**Matching a wanted formation energy within crystals that contain thallium**

The aim is to find, among 9 crystals that contain thallium, one with a formation energy of -0.54 eV/atom to within 0.08 eV/atom. Each candidate is calculated in turn with vdW-DF-cx in SIESTA. Earlier calculations already provide the volume per atom for every candidate, listed here.

| candidate | volume per atom (Å³) |
|---|---|
| TlBiSe2 (R-3m) | 30.0 |
| Ca3TlN (Pm-3m) | 23.3 |
| InTlSe2 (R3m) | 27.4 |
| TlCuF4 (R-3m) | 13.2 |
| AlTlSb2 (P-4m2) | 33.6 |
| KAl2TlH8 (Cmmm) | 11.8 |
| GaTlSb2 (P-4m2) | 33.6 |
| KAl2TlF8 (Cmmm) | 13.6 |
| KAl2TlCl8 (Cmmm) | 25.5 |

The choice is guided by earlier results for crystals that contain thallium: where the volume per atom is larger, the formation energy is mostly higher as well.

1. We begin with KAl2TlCl8, which gives -1.83 eV/atom.
2. Since the value is below the target, we turn to AlTlSb2, with a larger volume per atom of 33.6 Å³. It returns 0.05 eV/atom.
3. From the last two results, a linear estimate points to a volume per atom of roughly 31.1 Å³. Among those left, TlBiSe2 is closest with 30.0 Å³. It returns -0.49 eV/atom.

This crystal falls within the tolerance and is therefore the match. The search took three runs.